Target: a minimum direct gap of 0.9 eV ± 0.1 eV. Candidates: 14 crystals that contain sulfur. Method: r2SCAN+D4, VASP, one candidate per run. Before these calculations, all structures were relaxed with PBEsol.

Below is the known mean atomic mass of every candidate.

```
candidate   structure  mean atomic mass (u)
MgHg2SeS2        P3m1                  94.8
InS              Pnnm                  73.4
LiBePS4           I-4                  25.0
Cu4SiCS6           C2                  40.6
NaLi2S3          Amm2                  22.2
Cd3S3O10         P2_1                  37.1
BaCu2S2        I4/mmm                  65.7
AlGaIn2S6       P-6m2                  51.9
Al2S3            R-3c                  30.0
NaLiS2       P6_3/mmc                  23.5
Zn5TeS4           R3m                  58.3
LiCdPS4           I-4                  39.8
In3SbS3           R3c                  80.3
Zn2Cd5Se6S        R3m                  85.6
```

Earlier work on crystals that contain sulfur shows that a higher mean atomic mass is mostly found together with a smaller minimum direct gap, and this is used to direct the search.

1. First to be calculated is NaLiS2, with 1.8 eV.
2. The result exceeds the target. The next candidate therefore has a higher mean atomic mass: Cu4SiCS6 (40.6 u), which gives 0.9 eV.

The crystal sought has thus been found, and the search is complete.